We have 9 crystals of space group I4mm. We want one with a density of states at the Fermi level of 1.05 states/eV per atom, give or take 0.02 states/eV per atom. Each candidate is calculated separately with PBEsol in VASP 6.6.1.

The table below lists the mean nearest-neighbour distance for each candidate. These values come from earlier calculations.

```
candidate  mean nearest-neighbour distance (Å)
CoIrRuSi6                                2.363
CaLa3In4                                 3.216
CoPdRuSi6                                2.361
YAlInAs3                                 2.691
CoNiRuSi6                                2.322
La3ScIn4                                 3.166
YAlInSb3                                 2.873
YAlInP3                                  2.577
LiLa3In4                                 3.135
```

Here is a rule of thumb for crystals of space group I4mm. When the mean nearest-neighbour distance is larger, the density of states at the Fermi level is mostly higher, too. Earlier results support this, and we use it to choose.

The search begins with CoIrRuSi6. Its density of states at the Fermi level is 0.43 states/eV per atom. The value is below the target. Next comes a crystal with a larger mean nearest-neighbour distance: La3ScIn4, at 3.166 Å. Its result is 1.04 states/eV per atom. That is close enough to the target. This crystal is the one, and it took two runs to find.